For GaTe (single layer), the aim is a mean nearest-neighbour distance of 2.5253 Å, within 0.0050 Å, and the quantity to be varied is the share of Te replaced by Se. The calculations were carried out at the PET-OMat-S level in UPET. Calculations are, however, available only at 0, 33.3, 50, 83.3 and 100 %, so the answer must be drawn from these settings alone.

The first run, at 33.3 %, gives 2.5427 Å. As the value is above the target and the direction is not yet known, a second point is taken at 0 %, giving 2.5812 Å.

On a linear estimate, the target should be met at approximately 48 %. The closest setting on offer is 50 %, and there the result is 2.5272 Å. This agrees with the target of 2.5253 Å to within the tolerance, and the search ends after three runs.